Selection of a crystal with a given ionisation energy from a set of films that contain strontium

Among 9 films that contain strontium, the one with an ionisation energy of 4.74 eV, within 0.09 eV, is sought. The ionisation energy is calculated for one candidate at a time with LDA in VASP. All calculations were performed on structures previously relaxed with HSE06. Earlier calculations provide the band gap of every candidate, as summarised in the table below.

| candidate | crystal structure | film | band gap (eV) |
|---|---|---|---|
| Sr2ZnCu2S2O2(100) | I4/mmm | 6.0 Å | 0.243 |
| SrO2(100) | Cmcm | 12.9 Å | 2.356 |
| SrS3(010) | Aea2 | 4.0 Å | 1.370 |
| Sr2MgSb2(110) | Cmc2_1 | 9.2 Å | 0.735 |
| SrTa2O6(10-11) | P-31m | 10.4 Å | 4.285 |
| SrAlGaSe4(100) | P4/nbm | 3.8 Å | 2.259 |
| SrMg2As2(11-20) | P-3m1 | 4.4 Å | 1.326 |
| Sr5TeSe4(001) | I4/m | 12.6 Å | 2.005 |
| SrW2O6(010) | C2/m | 17.6 Å | 1.348 |

Candidates were chosen with reference to earlier results for films that contain strontium, which show that a larger band gap mostly goes with a higher ionisation energy.

The search is started with Sr2MgSb2(110), which gives 3.35 eV. Since the value is too low, the search moves to a larger band gap. For Sr5TeSe4(001), with 2.005 eV, 4.77 eV is obtained. This crystal is thus the one sought, and no further candidates were calculated. In total, two runs were made.